**Matching a required band gap within crystals of three elements**

Which of 12 crystals of three elements has a band gap of 1.6 eV, within 0.2 eV? The band gap is calculated with HSE06 in VASP, one candidate at a time. All calculations used structures relaxed earlier with r2SCAN.

For all candidates the mean atomic mass is known and listed below.

| candidate | structure | mean atomic mass (u) |
|---|---|---|
| CsIrS2 | R-3m | 97.3 |
| GaInO3 | C2/m | 46.5 |
| GaBO3 | R-3c | 25.7 |
| Ti3Bi4O12 | I4/mmm | 61.7 |
| MgAl2O4 | R3m | 20.3 |
| YVO4 | I4_1/amd | 34.0 |
| Si3GeC2 | Cc | 30.2 |
| GaIn3P4 | P-43m | 67.3 |
| NaPbSb | P4/nmm | 117.3 |
| Rb2Pd3Se4 | Fddd | 89.6 |
| TaRuAs | half-Heusler | 119.0 |
| LaCuS2 | R-3m | 66.6 |

For crystals of three elements, earlier results link a higher mean atomic mass to a smaller band gap in most cases. The choice follows this rule. The first candidate is LaCuS2, with a band gap of 3.4 eV. The value lies above the target, so Rb2Pd3Se4 is chosen for its higher mean atomic mass, 89.6 u. It yields 1.7 eV. After two runs, Rb2Pd3Se4 meets the target with 1.7 eV.